Finding a crystal with a given defect formation energy among point defects in crystals that contain aluminium

Here is a search problem. Which of these 14 point defects in crystals that contain aluminium has a defect formation energy of 2.384 eV to within 0.200 eV? We answer it with CP2K 2026.2 at the LDA level, one candidate after another. For each candidate, the maximum shift of a host atom is known from earlier calculations and is shown in the table.

```
candidate    crystal structure                                                       defect  max. shift of a host atom (Å)
Al3SbAs2                  Imm2  As-on-Al antisite (next to 2 As and 2 Sb), cell of 30 atoms                            0.2
TiAl4Cu                  I-4m2                             N interstitial, cell of 25 atoms                            0.2
Al2GaInSb4               I-42m                          Ga-on-Al antisite, cell of 32 atoms                            0.0
Al12Sb2AsP9                 Cm             P-on-Al antisite (site 8 of 8), cell of 24 atoms                            0.1
Sc3AlN4                  P-43m                          Al-on-Sc antisite, cell of 32 atoms                            0.1
AlSb               zinc blende                                 Al vacancy, cell of 31 atoms                            0.3
Al                         fcc                             O interstitial, cell of 28 atoms                            0.1
Al2Ga2Sb3As                 Pm                   Sb vacancy (site 3 of 3), cell of 31 atoms                            0.9
Zr6Al2Fe                 P-62m           Al-on-Zr antisite (14-fold site), cell of 27 atoms                            0.1
Al2In3As4P                 R3m            P-on-As antisite (next to 4 In), cell of 30 atoms                            0.1
Al2Ga5As6P                 R3m                   As vacancy (site 1 of 6), cell of 41 atoms                            0.8
AlIn4As4P                   Cm            Al-on-In antisite (site 2 of 4), cell of 30 atoms                            0.1
AlIn2SbP2                 Imm2          P vacancy (next to 2 Al and 2 In), cell of 29 atoms                            0.6
Al3In3As5P                P3m1            As-on-In antisite (site 3 of 3), cell of 36 atoms                            0.1
```

Among point defects in crystals that contain aluminium, a larger maximum shift of a host atom has mostly gone with a higher defect formation energy in earlier results, which tells us where to look.

As a first try we take the As-on-Al antisite in Al3SbAs2. The calculated defect formation energy is 1.961 eV. Since the result is too low, the Al vacancy in AlSb comes next. Its maximum shift of a host atom of 0.3 Å is larger. The calculation gives 2.514 eV. So this crystal is the one we were looking for.